Finding a target volume per atom for La2O3 (P-3m1) by varying the strain along [11-20] under uniaxial stress

At which strain along [11-20] under uniaxial stress does the volume per atom of La2O3 (P-3m1) reach 16.407 Å³, within 0.003 Å³? We answer this with calculations using r2SCAN in the unnamed code. Runs are available at -3, -1.5, 0, +1.5 and +3 % and at no other settings.

We start at 0 % and get 16.433 Å³.

The value so far is too high. We know that stretching a crystal usually gives it more volume, so the next setting to try is -3 %. It gives 16.399 Å³.

Since -3 % and 0 % bracket the target, the next run goes in between, at -1.5 %. The result is 16.407 Å³.

This is within the tolerance of the target, so the search ends here after three runs.